The volume per atom of Bi (P4/nmm) should reach 30.94 Å³, within 0.20 Å³. The pressure needed for this is found by PET-OMat-S calculations in UPET 0.3.1. Calculations are available only at 0, 1.5, 3 and 4.5 GPa.

The run at 0 GPa comes first and gives 35.14 Å³. The value so far is too high. Since pressure lowers the volume per atom, the next setting is 1.5 GPa, which gives 33.97 Å³. A straight line through the last two runs reaches the target at about 5.4 GPa. The nearest available setting, 4.5 GPa, gives 31.08 Å³. This lies within the tolerance, and the search is complete.